# Tuning the volume per atom of NaI (rock salt) by share of I replaced by Br

Calculations with TPSS in VASP were used to locate the share of I replaced by Br at which the volume per atom of NaI (rock salt) came to 27.6 Å³, within 0.4 Å³. Only the settings 0, 25, 50, 75 and 100 % were available for the calculations.

A first calculation was performed at 0 % and yielded 34.5 Å³.

With the first result too high at an end of the available range, all remaining candidates lay on a single side. 50 % was tried next and gave 31.4 Å³.

The previous step moved toward the target without reaching it. A run further along, at 75 %, yielded 29.3 Å³.

Drawing a straight line through the last two points gave an estimate of about 95 %. The nearest available setting was 100 %, which gave 27.4 Å³.

The result was accordingly accepted as matching the target of 27.6 Å³, and the search was stopped.

Each run reported above appears in the table below, listed in the order in which it was made.

```
share replaced (%)  volume per atom (Å³)
0                                   34.5
50                                  31.4
75                                  29.3
100                                 27.4
```